Selecting among crystals that contain germanium by band gap

Which of 11 crystals that contain germanium has a band gap of 5.9 eV, within 0.1 eV? The band gap is calculated with HSEsol in VASP 6.6.1, one candidate at a time. The geometries are those obtained by relaxing each crystal with r2SCAN. For all candidates, the mean atomic mass is known in advance:

```
candidate           mean atomic mass (u)
SiGe3 (P-6m2)                         61
Ge5Sn (P3m1)                          80
Sc2TiGeO7 (Cm)                        29
Sc2GeTe4 (I-4m2)                      96
Ge3Te2Se (I4/mmm)                     92
Si3GeC2 (Cmc2_1)                      30
GeTe (R3m)                           100
SiGe3 (R3m)                           61
Si7Ge (C2/m)                          34
MgCdGe2As4 (I-4)                      73
CdAg2GeTe4 (I-42m)                   114
```

Among crystals that contain germanium, a higher mean atomic mass mostly goes with a smaller band gap, as earlier results show. The search uses this to pick candidates.

1. We start with Ge5Sn and obtain 0.0 eV.
2. The value falls short of the target. A crystal with a lower mean atomic mass is next, Sc2TiGeO7 with 29 u, and it gives 5.9 eV.

This is the crystal sought. It was found after two runs.